The question is at which thickness of a film with (110) faces the mean nearest-neighbour distance of AlN (rock salt) reaches 1.9094 Å, within 0.0050 Å. We answer it with PET-OMat-S calculations in UPET 0.3.1. No settings other than 5.7, 11.5, 17.2 and 22.9 Å can be used for a run.

At 11.5 Å, the first calculation gives 1.9676 Å. Too high. To learn the direction, we make a second run at 5.7 Å, which yields 1.9094 Å. The target is reached within the tolerance after two runs, and the search is complete.